This search looks for the biaxial strain in the (0001) plane at which the mean nearest-neighbour distance of ScAl6InN8 (R-3m) comes to 2.0799 Å, within 0.0020 Å, using PET-OMAD-S+D3(BJ) in UPET 0.3.1. Only the settings -1, 0, +1 and +2 % are available for runs.

The search begins at 0 %, with a result of 2.0546 Å. Because stretching a crystal usually moves its atoms apart, a result that is too low points to +1 % as the next setting. That run gives 2.0668 Å.

From a linear estimate on the last two points, the target lies at about +2.1 %. The run at the nearest setting, +2 %, gives 2.0793 Å. That is within the tolerance, which ends the search after three runs.